**Searching crystals of four elements for a given effective electron mass**

We want to find, among 13 crystals of four elements, one with an effective electron mass of 0.60 mₑ (within 0.05 mₑ). Each candidate is calculated in turn using PBEsol in VASP 6.6.1. From earlier calculations, the minimum direct gap of each candidate is already known:

| candidate | structure | minimum direct gap (eV) |
|---|---|---|
| Na3SeO4F | I4/mcm | 3.54 |
| MgAg2SnS4 | I-4 | 0.69 |
| HfCd4SnO8 | P2/m | 0.94 |
| YScAl2O6 | R32 | 4.07 |
| NaLaHf2O6 | I-42m | 4.07 |
| Al2GaSb2As | I-4m2 | 0.36 |
| Nb2Sn2Pb4O13 | Imm2 | 1.85 |
| CsPbBr2Cl | P4/mmm | 1.48 |
| MgZn2Cd3S6 | P3m1 | 1.37 |
| Ga4SiSnO10 | Amm2 | 2.60 |
| Cu2HgSiS4 | Pmn2_1 | 0.52 |
| ScGa2BN4 | Pm | 2.52 |
| MgZnCd2Se4 | P222_1 | 1.11 |

To choose the next candidate, it helps that for crystals of four elements a larger minimum direct gap has mostly gone with a larger effective electron mass in earlier results. Starting with MgZn2Cd3S6, the calculated effective electron mass is 0.16 mₑ. That is too low, so the next candidate should have a larger minimum direct gap: Nb2Sn2Pb4O13, with 1.85 eV. It gives 0.35 mₑ. Drawing a straight line through the last two points, the target corresponds to a minimum direct gap near 2.48 eV. The nearest remaining crystal is ScGa2BN4 (2.52 eV), which gives 0.28 mₑ. The rule of thumb fails for ScGa2BN4, whose result is further off. The minimum direct gap is only part of the picture, so the search continues. Since the result is too low, I moved to a crystal with a larger minimum direct gap, namely Ga4SiSnO10 (2.60 eV), which gives 0.28 mₑ. Since the result is too low, I moved to a crystal with a larger minimum direct gap, namely Na3SeO4F (3.54 eV), which gives 0.58 mₑ. So this is the one, and the search ends after five runs.